This page tracks a search for the pressure that brings the lattice parameter a of CaRuPbBiO6 (F-43m) to 8.31 Å within 0.01 Å, with each run done in UPET at the PET-OMat-S level. Because runs can only be done at 0, 5, 10 and 15 GPa, the question has to be settled at one of these settings.

A first run at 10 GPa comes out at 8.22 Å. Our current value is too low. Physics points the way here: pressure usually shortens the lattice parameters. Following that, we moved to 0 GPa and obtained 8.40 Å. Drawing a straight line through the last two results puts the target near 5.0 GPa, so we run at 5 GPa, the closest setting available, and get 8.31 Å. That is close enough to the target of 8.31 Å, and no further runs are needed.